Using MACE-MPA-0+D3(BJ) in MACE, we calculate the maximum zone-centre phonon frequency without LO shift of 12 crystals that contain zinc one by one until a value of 272.02 cm⁻¹, within 20.00 cm⁻¹, turns up.

From earlier calculations, the mean nearest-neighbour distance of each candidate is already known:

```
candidate,structure,mean nearest-neighbour distance (Å)
Sr3ZnO4,Pm-3m,2.50
ZnGa4CdO8,F-43m,2.01
Sc4ZnCdO8,F-43m,2.08
Zn3Be2Se2S3,R3m,2.26
MgZnTe2,P-4m2,2.69
ZnCS3,R-3c,1.86
ZnTeO4,F-43m,1.86
MgZn4CdO6,Cm,1.99
MgZn3CdSe5,R3m,2.49
Mg2ZnTe2S,P3m1,2.59
TiZn2GeO6,R3,1.91
ZnHgSnTe3,Cm,2.75
```

For crystals that contain zinc, earlier results show that the maximum zone-centre phonon frequency without LO shift is mostly lower where the mean nearest-neighbour distance is larger. We let this guide the search.

The calculation for Sr3ZnO4, our first candidate, gives a maximum zone-centre phonon frequency without LO shift of 353.76 cm⁻¹. The value is above the target. A larger mean nearest-neighbour distance is therefore sought, and Mg2ZnTe2S (2.59 Å) is calculated next, giving 357.23 cm⁻¹. This step, to Mg2ZnTe2S, went against the expected trend and away from the target. So the mean nearest-neighbour distance is only part of the picture, and the search continues. Since the result is above the target, we look for a larger mean nearest-neighbour distance. MgZnTe2, at 2.69 Å, gives 265.69 cm⁻¹. This crystal meets the target, and the search ends after three runs.